### The electron affinity of sheets that contain sulfur and the search for a target value

Search over 9 sheets that contain sulfur for an electron affinity of 4.499 eV within 0.050 eV. Method: r2SCAN in VASP, one candidate per run. Each structure was first relaxed with PBEsol. Each candidate's band gap, taken from earlier calculations, is listed below.

| candidate | band gap (eV) |
|---|---|
| Zr2Se3S | 1.171 |
| ZrHf2SeS5 | 1.332 |
| Zr3SeS5 | 1.270 |
| ZrHfSn2S8 | 0.611 |
| Ti2Se3S | 0.675 |
| CdSnAs2S6 | 1.346 |
| PdPtTe2S2 | 1.302 |
| Hf2Se3S | 0.876 |
| Zr2Hf4Se11S | 0.786 |

In earlier results for sheets that contain sulfur, band gaps and electron affinities mostly move in opposite directions, a larger band gap going with a smaller electron affinity. This guides the choice.

First: ZrHf2SeS5, giving 5.138 eV. To come down, the search turns to a larger band gap: CdSnAs2S6 (band gap 1.346 eV) yields 4.503 eV. This matches 4.499 eV within the tolerance, so this crystal is the one looked for.